Using MACE-MPA-0 in MACE, we look for the pressure that brings the change in volume per atom of Sr2MnGeO6 (P-3m1) to -3.489 %, allowing a tolerance of 0.200 %. No settings other than 1.5, 3, 4.5 and 6 GPa were considered in the runs.

The search opens with a run at 4.5 GPa, which gives -4.957 %.

As the result is too low and the direction of change is not yet known, a second calculation at 1.5 GPa follows, giving -1.866 %.

A straight line through the last two runs reaches the target at about 3.1 GPa. The nearest available setting is 3 GPa, which gives -3.505 %.

This meets the target of -3.489 % within the tolerance, which concludes the search after three runs.